Which thickness of a hydrogen-capped film with (0001) faces brings the band gap of C (P6_3/mmc) to 2.795 eV, within 0.010 eV? Calculations with r2SCAN, done in GPAW 26.7.0, settle this. Calculations can be done at 6.2, 8.3, 10.4 and 12.5 Å and at no other setting.

The search starts at 6.2 Å. The result is 2.974 eV. Run 1 was at an end of the available range. The value was too high. The search continues on the one remaining side. Setting 8.3 Å gives 2.907 eV. The value moved toward the target but did not reach it. So the run at 12.5 Å goes further. It gives 2.723 eV. The target lies between the results at 8.3 Å and 12.5 Å. The next run is at 10.4 Å, between them. It gives 2.793 eV. This is within the tolerance. The search ends.